Biaxial strain in the (001) plane required for a given minimum direct gap of Si2GeSn3N8 (Pm)

The aim is to find the biaxial strain in the (001) plane at which Si2GeSn3N8 (Pm) has a minimum direct gap of 1.11 eV, within 0.02 eV. The minimum direct gap is calculated with PBEsol in VASP. For this search, runs are limited to -3.6, -2.4, -1.2 and 0 %.

A first calculation at -1.2 % gives 1.16 eV. Above target. To find the direction, the next run is made at -3.6 %, which gives 0.98 eV. A straight line through the last two runs reaches the target at about -1.9 %. The nearest available setting is -2.4 %, which gives 1.08 eV. The search stops here without success. 1.11 eV falls between the results for -2.4 % and -1.2 %, which are adjacent settings, and neither comes within the tolerance. The nearest value, 1.08 eV, belongs to -2.4 %. Interpolating linearly gives about -1.9 % for the target.